We search for the strain along [010] under uniaxial stress that brings the uniaxial stress of Ni3PtSi2Ge2 (Pm) to −0.28 GPa within 0.04 GPa, using SevenNet-0 in SevenNet 0.13.0. The available runs cover -1, -0.5, +0.5 and +1 % and no settings in between.

At +1 %, the first run yields 0.38 GPa. The current result is too high, and more stretching needs more tensile stress. The search therefore tries +0.5 % next and obtains 0.17 GPa.

The straight line through the two latest runs hits the target at about −0.57 %. We take −0.5 %, the nearest setting, and obtain −0.21 GPa. Progress is in the right direction but insufficient, so we push on to −1 %. This gives −0.40 GPa. No setting meets the tolerance. The target of −0.28 GPa lies between the results for the neighbouring settings −1 % and −0.5 %, but neither result comes close enough. The nearer one is −0.5 %, with −0.21 GPa, and a straight line between the two results reaches the target at about −0.68 %.

All runs described so far appear in the table below in the order they were made.

```
strain (%)	uniaxial stress (GPa)
1	0.38
0.5	0.17
-0.5	-0.21
-1	-0.40
```